**Finding the biaxial strain in the (0001) plane that gives AgAu2Sn (P-6m2) a chosen mean nearest-neighbour distance**

For AgAu2Sn (P-6m2), we want the biaxial strain in the (0001) plane that gives a mean nearest-neighbour distance of 2.813 Å within 0.001 Å. Calculations with SevenNet-l3i5 in SevenNet settle this. Keep in mind that runs can be done only at -0.8, 0, +0.8 and +1.6 %.

At +0.8 %, the first result is 2.810 Å. Too low so far, and with one point the direction is unknown. The run at +1.6 % gives 2.808 Å.

That moved away from the target. We go to the other side instead, to 0 %, and get 2.813 Å. This meets the target of 2.813 Å within the tolerance, so no further runs are needed. In total the search took three runs.